Screening films that contain strontium for a chosen maximum atomic spin moment

The question is which of 14 films that contain strontium has a maximum atomic spin moment of 3.587 μB, within 0.300 μB. The maximum atomic spin moment is calculated with PBEsol in VASP, one candidate at a time. Earlier calculations supply the mean nearest-neighbour distance of the candidates, which the table below collects.

| candidate | crystal structure | film | mean nearest-neighbour distance (Å) |
|---|---|---|---|
| SrEuAsI(11-20) | R3m | 8.9 Å | 3.000 |
| SrCo2P2(101) | I4/mmm | 7.1 Å | 2.322 |
| Sr2EuS3(001) | – | 9 Å, Sr at the surface | 2.857 |
| Sr3Mn2O5(001) | – | 13 Å, Mn at the surface | 2.268 |
| SrCaCuO4(001) | – | 12 Å, Ca at the surface | 2.057 |
| Sr3Co2O5(001) | – | 13 Å, Co at the surface | 2.208 |
| SrNiO2(001) | Cmcm | 3.7 Å | 1.967 |
| Sr2VO4(001) | I4/mmm | 18.8 Å | 2.096 |
| SrVPbO4(001) | – | 13 Å, Pb at the surface | 2.105 |
| SrMnCuAs2(100) | I-4m2 | 8.1 Å | 2.523 |
| SrCaVO4(001) | – | 13 Å, Ca at the surface | 2.076 |
| BaSrVO4(001) | – | 13 Å, Ba at the surface | 2.112 |
| SrFe2As2(101) | I4/mmm | 11.1 Å | 2.443 |
| SrCo2As2(101) | I4/mmm | 7.4 Å | 2.423 |

Among films that contain strontium, a larger mean nearest-neighbour distance has mostly come with a larger maximum atomic spin moment in earlier results, which guides the selection. Starting with SrEuAsI(11-20), the result is 6.675 μB. Too high. Moving to a smaller mean nearest-neighbour distance, the next candidate is SrMnCuAs2(100) (2.523 Å), which gives 3.610 μB. This crystal is therefore the one sought, found after two runs.